The aim here is to find the strain along [010] under uniaxial stress at which the uniaxial stress of SrV2P4O14 (P-1) comes to 0.915 GPa, within 0.200 GPa. Each step is a PET-OMat-S+D3(BJ) calculation run in UPET 0.3.1. Calculations are available only at -1.5, -0.75, +0.75 and +1.5 %, so the answer has to be one of these settings.

We begin at +1.5 % and obtain 1.835 GPa.

+0.75 % is the next choice: the value is too high, and more stretching needs more tensile stress. It yields 0.925 GPa.

This is within the tolerance, so the search ends here.